At which share of Si replaced by Ge does Si (diamond) have a mean nearest-neighbour distance of 2.4481 Å, within 0.0020 Å? The calculations below, done with PBE in CP2K, answer this. Settings other than 0, 37.5, 62.5, 75 and 100 % cannot be run.

The first setting is 62.5 %. The result is 2.4404 Å. The value lies below the target. To learn which way to go, a second run was made at 100 %, giving 2.5003 Å. With the target between the results at 62.5 % and 100 %, the next setting is 75 %, giving 2.4524 Å. No setting reaches the target of 2.4481 Å within the tolerance. The target lies between the results for 62.5 % and 75 %, which are neighbouring settings, but neither result is close enough. The closest is 75 %, at 2.4524 Å. A straight line between the two results reaches 2.4481 Å at about 71 %.

For reference, the full list of runs, oldest first:

| share replaced (%) | mean nearest-neighbour distance (Å) |
|---|---|
| 62.5 | 2.4404 |
| 100 | 2.5003 |
| 75 | 2.4524 |